Calculations with MACE-MPA-0 in MACE are used to search 10 crystals that contain titanium for one whose Debye temperature comes to 516 K, allowing a deviation of 10 K, with one candidate calculated at a time.

Earlier calculations have already provided the volume per atom for every candidate, and these values are collected below.

```
candidate,structure,volume per atom (Å³)
TiAlCuRh,P4mm,14.0
ZrHfTi2N4,Cccm,10.8
HfTi2NbO8,P2,12.9
HfTi2WO8,Cm,13.6
BaTiSnPbO6,Imm2,15.2
TiSbTe2Se2,Pm,30.8
KZrTiBiO6,Cm,17.8
Ti3Al3Co2IrRu3,Imm2,13.7
TiCuAgRu,P4mm,15.1
TiMn2SnO6,R3,11.9
```

The choice of candidates is guided by earlier results for crystals that contain titanium, in which the Debye temperature is mostly lower where the volume per atom is larger. The search opens with KZrTiBiO6, for which the Debye temperature comes to 321 K. Because the value is below the target, ZrHfTi2N4 is tried next, since its volume per atom of 10.8 Å³ is smaller. It returns 606 K. From a straight line through the last two results, the target should correspond to a volume per atom of roughly 13.0 Å³, and the nearest remaining candidate, HfTi2NbO8 with 12.9 Å³, gives 371 K. A linear estimate based on the last two results suggests a volume per atom of about 11.6 Å³. Of the remaining crystals, TiMn2SnO6 (11.9 Å³) lies nearest to this, and its result is 515 K. The search therefore ends with this crystal, which matches the target of 516 K after four runs.